For TaW3Se6S2 (Pm), I want to know at which strain along [001] under uniaxial stress the transverse strain equals -0.037 % to within 0.006 %. I run GPAW with PBE+D3(BJ) at a series of settings to find out. For this question I am limited to the settings -1.5, -0.75, +0.75 and +1.5 %, and I cannot place runs between them.

My first calculation was at -1.5 %. The result is 0.067 %. The value so far was too high. Since a crystal that is stretched in one direction usually shrinks across it, I moved to +0.75 %, on the side this points to, and obtained -0.035 %. This is within the tolerance, so I stopped the search after two runs.